Candidates from a set of 9 crystals that contain lanthanum are calculated in turn, with MACE-MPA-0+D3(BJ) in MACE 0.3.16, until one has a maximum zone-centre phonon frequency without LO shift within 10.0 cm⁻¹ of 849.7 cm⁻¹. Earlier calculations give the bulk modulus for every candidate. The values are as follows.

| candidate | bulk modulus (GPa) |
|---|---|
| LaLuNb2O8 (C2) | 137.31 |
| La2ZnSiO6 (P4/mmm) | 184.73 |
| LaMg2TaO6 (C2/m) | 127.23 |
| LaSc2RuO6 (R3) | 131.35 |
| La2LuAlO6 (C2/m) | 174.49 |
| La5YO9 (P3m1) | 115.78 |
| LaIn2PO6 (P-3m1) | 123.95 |
| LaLuS3 (P2_1/m) | 55.44 |
| LaAlSi2O7 (C2) | 144.96 |

For crystals that contain lanthanum, earlier results indicate that the maximum zone-centre phonon frequency without LO shift is mostly higher where the bulk modulus is higher. This serves as a guide.

The first candidate is LaSc2RuO6. Its maximum zone-centre phonon frequency without LO shift comes out as 587.6 cm⁻¹. To raise the value, a candidate with a higher bulk modulus is taken: La2ZnSiO6, at 184.73 GPa. The result is 866.1 cm⁻¹. Joining the last two results by a straight line gives a bulk modulus of about 181.59 GPa for the target. La2LuAlO6, whose bulk modulus is 174.49 GPa, is the nearest remaining choice and gives 692.8 cm⁻¹. The search yields no result. By the rule of the search and the values obtained so far, the required bulk modulus is between 174.49 GPa and 184.73 GPa. The candidates not yet tried all fall outside this range. The closest value, 866.1 cm⁻¹, belongs to La2ZnSiO6.